# Locating the biaxial strain in the (001) plane at which SrCaTi2O6 (I-42m) reached the desired volume per atom

In this section, the biaxial strain in the (001) plane was sought at which the volume per atom of SrCaTi2O6 (I-42m) reached 11.499 Å³ to within 0.040 Å³. The runs were made with PET-OMat-S in UPET 0.3.1. Only the settings -4.5, -3, -1.5 and 0 % were open to calculation.

At 0 %, the first calculation yielded 11.863 Å³.

The value obtained so far was too high. Since stretching a crystal usually gives it more volume, the next run used -3 %, which gave 11.415 Å³.

With the target between the values at -3 % and 0 %, the search continued at -1.5 %, in between, where it gave 11.634 Å³.

No setting met the tolerance. The target of 11.499 Å³ fell between the results for the adjacent settings -3 % and -1.5 %, of which -3 % came closer with 11.415 Å³. Linear interpolation placed the target at about -2.4 %.